## Finding the share of Ga replaced by In at which GaAs (zinc blende) has a given lattice parameter a

We want the lattice parameter a of GaAs (zinc blende) to be 6.00 Å, within 0.02 Å. The question is which share of Ga replaced by In gives this. Calculations with PBEsol in VASP 6.6.1 answer it. Calculations are available only at 0, 25, 50, 75 and 100 %.

We start at 100 %. The result is 6.09 Å.

The first run used a setting at one end of the range, and its value is too high. Only settings on one side remain. The next run uses 75 %. It gives 5.99 Å. The run at 75 % gives 5.99 Å, within the tolerance. The answer is 75 %, found after two runs.